In this example we wanted to know at which pressure the band gap of RbKBrF (Pmmm) reached 4.708 eV, within 0.020 eV. We answered this with PBE+D3 calculations in VASP 6.6.1. As a first step, done beforehand, the crystal structures had been relaxed with PBEsol. We could only run calculations at 0, 1, 2 and 3 GPa, so we limited the search to these settings.

Our first run was at 2 GPa. It gave 4.817 eV.

We were above the target and did not yet know the direction, so we tested 0 GPa. The result was 4.593 eV.

The last two runs defined a straight line, which met the target at about 1.0 GPa. We chose 1 GPa as the nearest setting, and it gave 4.719 eV.

This was within the tolerance, so the search stopped here.